For Ga2B3P2N3 (Cm), the pressure is sought at which the mean nearest-neighbour distance comes to 1.6943 Å, within 0.0020 Å. Each run is a calculation with PET-MAD-S 1.6 in UPET. The set of settings at which calculations were possible is limited to 0, 5, 10 and 15 GPa.

The search begins at 0 GPa, where the value obtained is 1.7222 Å. Given that the present result is too high, and given that pressure usually brings the atoms closer together, the appropriate next setting is 5 GPa. It gives 1.7106 Å. Drawing a straight line through the two most recent results suggests about 12.0 GPa. The run is therefore made at 10 GPa, the nearest available setting, and yields 1.7000 Å. A straight line through the last two results reaches the target at about 12.7 GPa. The nearest available setting is 15 GPa, which gives 1.6901 Å. No setting satisfies the requirement. The target, 1.6943 Å, falls between the results obtained with the neighbouring settings 10 GPa and 15 GPa, and neither is within the tolerance. Setting 15 GPa comes nearest, with 1.6901 Å. Interpolating linearly between the two gives approximately 12.9 GPa.